Finding the strain along [1-100] under uniaxial stress at which Zr3NbC4 (R-3m) reaches a target volume per atom

At which strain along [1-100] under uniaxial stress the volume per atom of Zr3NbC4 (R-3m) comes to 12.837 Å³, within 0.010 Å³, is settled here by calculations with SevenNet-0 in SevenNet. Within this work, runs are possible at -1.2, 0, +1.2 and +2.4 % and at no other settings.

A first run is made at 0 % and gives 12.702 Å³. It is known that stretching a crystal usually gives it more volume. With the present value too low, the next run therefore uses +2.4 %, which yields 12.841 Å³. This is within the tolerance, so the search ends here.